### Finding a target formation energy among crystals of space group Amm2

We search 10 crystals of space group Amm2 for a formation energy of -1.34 eV/atom, within 0.10 eV/atom, calculating one candidate at a time with PBE in Quantum ESPRESSO.

Earlier calculations give the mean nearest-neighbour distance of each candidate:

| candidate | mean nearest-neighbour distance (Å) |
|---|---|
| MgCd2PbO4 | 2.141 |
| KTi2BiO6 | 1.999 |
| Ba2InBi | 3.429 |
| SrTi2PbO6 | 1.990 |
| MgZn2CdO4 | 2.012 |
| NbW2Mo3 | 2.737 |
| Mn3Co3Ge2 | 2.499 |
| ZrTi3S6O2 | 2.178 |
| Ta2Nb3N5 | 2.226 |
| ZrHf2MoO8 | 2.087 |

Earlier results for crystals of space group Amm2 show that those with a larger mean nearest-neighbour distance mostly have a higher formation energy. We use this to guide the choice.

We start with ZrHf2MoO8, whose formation energy comes out at -2.98 eV/atom.

Too low. A larger mean nearest-neighbour distance should help, so we try NbW2Mo3 (2.737 Å) and get -0.04 eV/atom.

Linear estimate: a mean nearest-neighbour distance of about 2.450 Å. Among the remaining crystals, Mn3Co3Ge2 (2.499 Å) comes nearest, and its result is -0.05 eV/atom.

That is too high, so we turn to a crystal with a smaller mean nearest-neighbour distance: MgCd2PbO4, with 2.141 Å. It gives -1.31 eV/atom.

With this crystal the search is complete after four runs, since it is the one we are looking for.